# Search over strain along [001] under uniaxial stress for a chosen uniaxial stress of AlGa7As5P3 (Cm)

For AlGa7As5P3 (Cm), the strain along [001] under uniaxial stress that gives a uniaxial stress of 1.6 GPa, within 0.3 GPa, is sought with PBE calculations in VASP. The search is limited to runs at -3, -1.5, +1.5 and +3 %.

A first calculation at -3 % yields -3.5 GPa. The value so far is too low. Since more stretching needs more tensile stress, the next run uses +1.5 %, which gives 1.7 GPa. This is within tolerance of the target, 1.6 GPa, and the search ends after two runs.